Our question is at what biaxial strain in the (100) plane the mean nearest-neighbour distance of GaIn2Bi3 (C222) reaches 3.0534 Å, allowing a tolerance of 0.0006 Å. To answer it, we run calculations with PBEsol in Quantum ESPRESSO 7.5. Only -1.6, -0.8, 0, +0.8 and +1.6 % are available as settings for the runs, and any answer must be chosen from among them.

We begin with a first run at -1.6 %, which gives 3.0422 Å.
With a value that is too low, we can use what physics tells us to pick the next setting. In this case stretching a crystal usually moves its atoms apart, which points toward -0.8 %, and that setting gives 3.0439 Å.
We moved the right way, but the target has not been reached yet. The next run, further on at 0 %, gives 3.0476 Å.
The last two runs define a straight line that crosses the target at around +1.25 %. At +1.6 %, the closest setting to that, the result is 3.0537 Å.
This is close enough to 3.0534 Å to count as a match, so no further runs are needed. In total we made four runs.